Finding a crystal with a given defect formation energy among point defects in crystals that contain iodine

Which of 11 point defects in crystals that contain iodine has a defect formation energy of 1.787 eV, within 0.100 eV? The defect formation energy is calculated for one candidate at a time with r2SCAN in the unnamed plane-wave code. Earlier calculations give the maximum shift of a host atom of each candidate, as listed below.

| candidate | crystal structure | defect | max. shift of a host atom (Å) |
|---|---|---|---|
| Rb2IBrO6 | R3m | I interstitial, cell of 31 atoms | 1.28 |
| Cs2SnI5Br | I4mm | Cs vacancy, cell of 35 atoms | 0.22 |
| AgBiAsI | R3m | I-on-Bi antisite, cell of 28 atoms | 0.90 |
| Hg2AsI | R3m | Hg-on-I antisite, cell of 28 atoms | 0.33 |
| CsGeI3 | R3m | I vacancy, cell of 44 atoms | 0.38 |
| NaI | rock salt | Na vacancy, cell of 31 atoms | 0.06 |
| CaI2 | Pnnm | Ca interstitial, cell of 25 atoms | 0.12 |
| MgHf2IN3 | P4/mmm | N interstitial, cell of 29 atoms | 0.46 |
| RbAuIBr2 | P-1 | Br vacancy (4-fold site), cell of 29 atoms | 3.31 |
| CsIO3 | R3m | O vacancy, cell of 34 atoms | 0.21 |
| LaBi2IO4 | P4/mmm | I vacancy, cell of 31 atoms | 0.01 |

The choice is guided by earlier results for point defects in crystals that contain iodine. In these, the crystals with a larger maximum shift of a host atom mostly have a lower defect formation energy.

We start with the I-on-Bi antisite in AgBiAsI, which gives 0.653 eV. This is too low, so the next candidate should have a smaller maximum shift of a host atom. We take the Na vacancy in NaI, whose maximum shift of a host atom is 0.06 Å. It gives 4.077 eV. Linear estimate from the last two results: maximum shift of a host atom about 0.62 Å. The nearest remaining candidate, the N interstitial in MgHf2IN3 at 0.46 Å, gives 1.883 eV. This matches the target of 1.787 eV within the tolerance, so this crystal is the one we are looking for.